**Mg3ZnS4 (Pm-3m): shear modulus against share of S replaced by Se**

Question: at which share of S replaced by Se does the shear modulus of Mg3ZnS4 (Pm-3m) reach 46.08 GPa, within 0.60 GPa? We answer this with PBEsol calculations in VASP 6.6.1. The list of possible settings is fixed: 0, 25, 50, 75 and 100 %. Runs at other settings are not possible.

The search begins at 0 %, with a result of 54.15 GPa. The opening run used one end of the settings. Its value is above what we want. Only the settings on one side can help now. With 50 %, the result is 48.44 GPa. Drawing a straight line through the last two results gives about 71 %. The next run is at 75 %, the nearest option. The result is 45.83 GPa. That is within the tolerance of the target. The search ends here.